A target effective hole mass among crystals that contain gallium

We want a crystal among 8 crystals that contain gallium whose effective hole mass is 0.615 mₑ to within 0.070 mₑ. Each candidate is calculated separately with LAK in VASP. The calculations start from structures that had already been relaxed with PBE.

Each candidate's band gap is already available from earlier calculations, as shown here.

```
candidate	structure	band gap (eV)
Ga7As2P5	R3m	1.88
Al2Ga3As5	I-4m2	1.64
Y4AlGa3N8	Pm	1.55
ScAlGa2O6	Cm	3.59
Al2Ga3P5	I-4m2	2.27
Al4GaIn2Sb7	Imm2	0.93
Al2GaSb2As	P3m1	0.71
Al2Ga3Sb5	I-4m2	0.85
```

Among crystals that contain gallium, a larger band gap has mostly gone with a larger effective hole mass in earlier results, and the search uses this.

Al2Ga3Sb5 is calculated first and gives 0.129 mₑ. The result lies below the target. A crystal with a larger band gap comes next, Y4AlGa3N8 (1.55 eV), and gives 1.869 mₑ. A straight line through the two latest results reaches the target at a band gap near 1.05 eV. Al4GaIn2Sb7 has the closest band gap of the remaining crystals, 0.93 eV, and yields 0.148 mₑ. The search ends without a match. Based on the results so far and the rule guiding the search, the wanted crystal should have a band gap between 0.93 eV and 1.55 eV, but none of the untried candidates falls in that range. The closest result was that of Al4GaIn2Sb7, at 0.148 mₑ.